Runs with PBE in GPAW are used to locate the share of Hg replaced by Zn at which the band gap of CdHg3S4 (P-43m) equals 0.41 eV, within 0.08 eV. Available settings for the runs: 0, 33.3, 66.7 and 100 %. No other values can be run.

First run at 66.7 %: 0.91 eV.
Above target. To find the direction, a second run at 100 %: 1.68 eV.
Straight-line estimate: 45 %. Next run at the nearest available setting, 33.3 %. Result 0.40 eV.
That meets the target 0.41 eV within tolerance. Search stopped after three runs.